Protocol: the pressure needed for a target density of SiSn3O8 (Cmmm)

Aim: the pressure that brings the density of SiSn3O8 (Cmmm) to 6.533 g/cm³, within 0.030 g/cm³. Method: SevenNet-l3i5 in SevenNet. I can run the calculations only at the following settings: 0, 5, 10, 15 and 20 GPa.

The first run, at 0 GPa, gives 6.240 g/cm³.

The last run left the value too low. Given that pressure raises the density, the next setting should be 10 GPa. With it I get 6.543 g/cm³. This is close enough to 6.533 g/cm³, so no further run is needed.